This section finds the pressure that gives AlB3N4 (Pmm2) a mean nearest-neighbour distance of 1.4902 Å, within 0.0005 Å. All runs used PBE+D3(BJ) as implemented in Quantum ESPRESSO 7.5. Only 0, 2, 4 and 8 GPa are available as settings for the runs.

We started at 0 GPa. This gives 1.4997 Å. The current result is too high. Because pressure usually brings the atoms closer together, the search moved to 2 GPa, which gave 1.4969 Å. A straight line through the last two runs points to about 6.8 GPa. The run at 8 GPa, the nearest setting, gives 1.4899 Å. This is within the tolerance, and the search ends.

The table below lists all runs in the order in which they were made.

```
pressure (GPa),mean nearest-neighbour distance (Å)
0,1.4997
2,1.4969
8,1.4899
```